The question here is which of 14 crystals that contain nitrogen reaches an elastic constant C44 of 131.9 GPa, within 4.0 GPa. Candidates are calculated one after the other with PET-OMAD-S, using UPET 0.3.1.

Earlier calculations give the formation energy for every candidate, as shown in the following table.

| candidate | structure | formation energy (eV/atom) |
|---|---|---|
| Ga6AsPN4 | P3m1 | -0.2857 |
| Sc5InN6 | P-3m1 | -1.7098 |
| Zr3Hf3RuN7 | I4mm | -1.6187 |
| RuWN2 | R-3m | 0.2669 |
| Sn2NCl | R-3m | -0.0509 |
| Hf2Ti2C3N | R3m | -1.2191 |
| TiTaN | P31m | -1.3317 |
| Ga3In2As4N | R3m | -0.0604 |
| Ti3Nb2N5 | I4/mmm | -1.6509 |
| Hf3CN2 | P6_322 | -1.5570 |
| ZrHfN2 | P4/mmm | -1.9550 |
| Zr2HfTaN4 | P3m1 | -1.7764 |
| Al4Ga2As3N3 | P3m1 | -0.4037 |
| HgGeAsN | P3m1 | 0.3454 |

Within crystals that contain nitrogen, previous results show an opposite trend between the two properties: as the formation energy increases, the elastic constant C44 mostly decreases. The next candidate is chosen with this in mind.

The search starts with Ga3In2As4N, whose elastic constant C44 turns out to be 22.9 GPa.

To bring the result up, the search picks a crystal with a lower formation energy: Zr2HfTaN4 (-1.7764 eV/atom). It gives 134.3 GPa.

This crystal meets the target of 131.9 GPa, which ends the search.